A shear modulus of 12.7 GPa, within 1.0 GPa, is sought among 9 crystals that contain tin. The shear modulus of each candidate is obtained separately from an optB88-vdW calculation in SIESTA.

Earlier calculations have already provided the formation energy of every candidate, summarised in the table that follows.

| candidate | structure | formation energy (eV/atom) |
|---|---|---|
| LiMgAgSn | F-43m | -0.2545 |
| ZrSnS4 | Imma | -1.1613 |
| Rb2Sn2O5 | P4/mmm | -1.6302 |
| Mg4SiSnO8 | F-43m | -2.8159 |
| Ca3SnO | Pm-3m | -1.8978 |
| NiSn | CsCl type | 0.1968 |
| PtSnS4 | C2/m | -0.5565 |
| Mg2Sn | antifluorite | -0.2251 |
| Sr3SnO | Pm-3m | -1.8263 |

Among crystals that contain tin, a higher formation energy has generally gone together with a lower shear modulus in earlier results, which helps to decide which candidate to try. The search opens with ZrSnS4, for which the result is 24.3 GPa. As the result is too high, the search moves to a higher formation energy and takes LiMgAgSn (-0.2545 eV/atom), which comes out at 13.4 GPa. This meets the target of 12.7 GPa within the tolerance, so this crystal is the match, after two runs.